# Locating a given minimum direct gap among crystals of three elements

The question addressed was which of 12 crystals of three elements would have a minimum direct gap of 0.84 eV with a tolerance of 0.09 eV. Calculations with rSCAN in GPAW were performed on one candidate at a time. The calculations used structures that had previously been relaxed with r2SCAN+D3(BJ).

The table below gives the known mean atomic mass of each candidate.

| candidate | structure | mean atomic mass (u) |
|---|---|---|
| HfTiS4 | P-3m1 | 59 |
| In2TeSe | P-6m2 | 109 |
| ScAlSe3 | P3m1 | 62 |
| Ga2TeSe | R3m | 87 |
| ScB5N6 | P-62m | 15 |
| Al2SeS | P-3m1 | 41 |
| In2SeS | P-3m1 | 85 |
| Al2TeSe | P-6m2 | 65 |
| In2TeSe | P6_3mc | 109 |
| GaB5N6 | P-62m | 17 |
| In2TeSe | R3m | 109 |
| Mo2Se3S | P3m1 | 77 |

Earlier results for crystals of three elements showed that those with a higher mean atomic mass mostly had a smaller minimum direct gap, and this guided the choice of candidates.

Starting with GaB5N6, the calculation gave 4.39 eV. Being too high, the result led to the choice of In2TeSe (P-6m2), a crystal with a higher mean atomic mass of 109 u, which yielded 0.36 eV. The value lay below the target, so the search moved to a lower mean atomic mass. For Ga2TeSe, with 87 u, the calculation gave 0.88 eV. This result identified the crystal that had been sought, after three runs.